Among 14 crystals that contain oxygen, we seek one whose band gap is 0.60 eV, to within 0.06 eV. Each candidate is calculated in turn with rev-vdW-DF2, using VASP.

The table below lists the formation energy of the candidates, as obtained in earlier calculations.

```
candidate,formation energy (eV/atom)
YAuO2 (P4mm),-1.6564
NiH2O2 (P3m1),-0.6721
SrFeCO2 (P4/mmm),-0.9829
CuO (Cmce),-0.5791
ZrMo2O8 (P-3m1),-2.5260
ScBiO3 (P4mm),-2.4788
WMo3O12 (Pm),-2.1145
ZnGeO2 (C2/m),-1.2154
ZnCdGeO3 (P4mm),-0.9715
ZnSiO3 (R3m),-1.8092
ZnSn7O8 (Cm),-1.2980
TaAlPb2O6 (P4/mmm),-2.4258
MgGe2SnO4 (Cm),-1.5463
ZnCuSn2O4 (P4mm),-1.1112
```

Among crystals that contain oxygen, a higher formation energy has mostly gone together with a smaller band gap in earlier results. We use this tendency to choose among the candidates.

1. Starting with ZrMo2O8, we obtain 3.12 eV.
2. As the result is too high, we proceed to NiH2O2, whose formation energy of -0.6721 eV/atom is higher. The calculation gives 0.58 eV.

This meets the requirement, and the search is complete after two runs.